Which of 10 crystals of three elements reaches an elastic constant C13 of 28.9 GPa, within 3.0 GPa? To answer this, the elastic constant C13 is computed with PET-OMat-S in UPET 0.3.1 for one candidate at a time.

Each candidate's mean nearest-neighbour distance has been calculated before, and the table below summarizes these results.

| candidate | structure | mean nearest-neighbour distance (Å) |
|---|---|---|
| Fe6RuGe | P4/mmm | 2.4984 |
| Co2NiIr | R-3m | 2.5160 |
| Co3Ni2Pt | I4_1/amd | 2.4997 |
| PdPtSi | half-Heusler | 2.4815 |
| BaEuSi4 | P-3m1 | 2.6730 |
| Co7W3Mo3 | R3m | 2.4857 |
| NbVN | P3m1 | 2.0711 |
| SiGe5N8 | I-4 | 1.8189 |
| MgZr11Si8 | P4/m | 2.6424 |
| Nb4Cr2C3 | P-3m1 | 2.1130 |

The choice is guided by earlier results for crystals of three elements, where the elastic constant C13 is mostly lower when the mean nearest-neighbour distance is larger. The first calculation, for Nb4Cr2C3, yields 113.7 GPa. Since the result lies above the target, a crystal with a larger mean nearest-neighbour distance is taken next: BaEuSi4, at 2.6730 Å, which gives 29.0 GPa. This crystal satisfies the target within the tolerance, which ends the search after two runs.